In this section I look among 11 crystals that contain phosphorus for one whose longitudinal speed of sound is 5.09 km/s, to within 0.10 km/s. Each candidate was calculated in turn with SevenNet-l3i5, using SevenNet 0.13.0. For each candidate I already have the volume per atom from previous calculations, which the following table lists.

| candidate | structure | volume per atom (Å³) |
|---|---|---|
| In2SbP | P3m1 | 31.639 |
| Ga2In2SbP3 | Cm | 25.668 |
| Ga4In2Sb5P | Pm | 30.113 |
| BaSrHgP2 | Cmc2_1 | 29.062 |
| W3PN2 | P-62c | 11.651 |
| MnFeCo2P2 | Pmn2_1 | 11.044 |
| TaNb2P2C | Cm | 14.706 |
| Al3Ga2In2P7 | I-4m2 | 22.371 |
| AlInAsP | P3m1 | 25.111 |
| ThNi2P2 | P4/nmm | 15.187 |
| Ti2PBr | P-6m2 | 16.642 |

To choose among the candidates, I rely on a trend seen in earlier results for crystals that contain phosphorus: where the volume per atom is larger, the longitudinal speed of sound is mostly lower.

The first candidate is MnFeCo2P2, with a longitudinal speed of sound of 5.40 km/s. Too high. The next choice is therefore TaNb2P2C, with a larger volume per atom of 14.706 Å³. Its result is 6.52 km/s. The result for TaNb2P2C does not follow the rule of thumb and lies further from the target. The volume per atom is therefore not the only factor, and I continue. Since the value exceeds the target, the next candidate should have a larger volume per atom. I chose AlInAsP (25.111 Å³) and obtained 5.07 km/s. This is the crystal I was looking for, so the search ends here, after three runs.